# Tuning the volume per atom of TaNbAl2N4O2 (P1) through the biaxial strain in the (001) plane

We searched for the biaxial strain in the (001) plane that gave TaNbAl2N4O2 (P1) a volume per atom of 16.69 Å³, within 0.03 Å³. The calculations used PBE in VASP. The available settings were -2, -1, 0, +1 and +2 %. No others could be used.

At -2 %, the first run gave 16.21 Å³.
We had a value that was too low. The physics was clear: stretching a crystal usually gives it more volume. So 0 % came next. Its result was 16.56 Å³.
A linear estimate put the target at about +0.7 %. The next run used +1 %, the nearest setting. Result: 16.71 Å³.
This was within the tolerance. The search stopped.

All runs described above are collected here, in the order in which they were done.

```
strain (%)  volume per atom (Å³)
-2                         16.21
0                          16.56
1                          16.71
```